## Searching crystals of space group P3m1 that contain sulfur for a target bulk modulus

The candidates are 10 crystals of space group P3m1 that contain sulfur, and the target is a bulk modulus of 59.1 GPa, within 1.0 GPa. Calculations with r2SCAN+D3(BJ) in the unnamed code treat them one at a time. The table below lists the volume per atom of every candidate, taken from earlier calculations.

```
candidate,volume per atom (Å³)
GeSeS,21.282
PtSnS4,21.072
Al4TeSeS2,24.727
WMoSe2S2,19.127
Al4Se3S,24.121
WMoSeS3,18.533
SnSeS,24.623
Ga4TeSeS2,24.364
Ga4TeSe2S,25.150
GeSnSe2S2,22.953
```

Among crystals of space group P3m1 that contain sulfur, a larger volume per atom mostly goes with a lower bulk modulus, according to earlier results. The search uses this trend to pick the next candidate.

The search opens with Al4TeSeS2, at 30.9 GPa.

With the result below the target, the search moves to a smaller volume per atom and takes WMoSeS3 (18.533 Å³), which gives 59.0 GPa.

This crystal is the one sought, which ends the search after two runs.